# Crystals of space group R-3c: a search on volume per atom

Which of 14 crystals of space group R-3c gives a volume per atom of 15.04 Å³? We accept results within 0.20 Å³. Calculations use PBE+U in VASP 6.6.1, one candidate at a time.

We list the mean atomic mass of each candidate, which is already known.

```
candidate  mean atomic mass (u)
Cd3FeCoO6                  49.8
Ba3MnPtO6                  68.9
Ca3CrInO6                  34.8
EuIr3Ge7                  112.5
BaMnB2O6                   31.0
Ba3GdInS6                  79.7
Ca3ScNiO6                  29.1
Ba3NiRhO6                  60.9
Ba3GdRhO6                  69.8
Ca3YFeO6                   32.8
Mg3VRhO6                   29.3
Ca3CoBiO6                  44.0
ScMnCd3O6                  48.5
Ba4CrO6                    63.4
```

For crystals of space group R-3c, earlier results link mean atomic mass and volume per atom. A higher mean atomic mass usually means a larger volume per atom. The choice follows that link.

Candidate 1 is Ca3ScNiO6. It gives 12.08 Å³.

Since the value is too low, we look for a higher mean atomic mass. ScMnCd3O6 has 48.5 u. It gives 12.52 Å³.

This is too low. So we pick a crystal with a higher mean atomic mass: Ba4CrO6, at 63.4 u. It gives 17.57 Å³.

A straight line through the last two points hits the target near a mean atomic mass of 55.9 u. The best remaining match is Ba3NiRhO6, at 60.9 u. Its result is 15.42 Å³.

Above target. The next choice is Cd3FeCoO6, with a lower mean atomic mass of 49.8 u. Its result is 12.70 Å³.

The mean atomic mass range left open by the search is 49.8 u to 60.9 u. This range follows from the results so far and the rule used to pick candidates. There are no untried candidates inside it. The search therefore ends here, after five runs. Of the crystals tried, Ba3NiRhO6 came closest with 15.42 Å³.